The exercise asked at which pressure the lattice parameter a of CsCl (rock salt) reached 6.6378 Å, within 0.0300 Å. Calculations with PET-OMat-S in UPET 0.3.1 were used to answer it. Only 0, 2, 4 and 6 GPa were open to calculation, so the answer had to be chosen from among these values.

At 0 GPa, the first calculation gave 7.0812 Å. The result so far was too high. Since pressure usually shortens the lattice parameters, the next run used 4 GPa, which gave 6.6291 Å. The value was within the tolerance of the target, which ended the search. Interpolating between the runs, exactly 6.6378 Å would have been reached at about 3.92 GPa.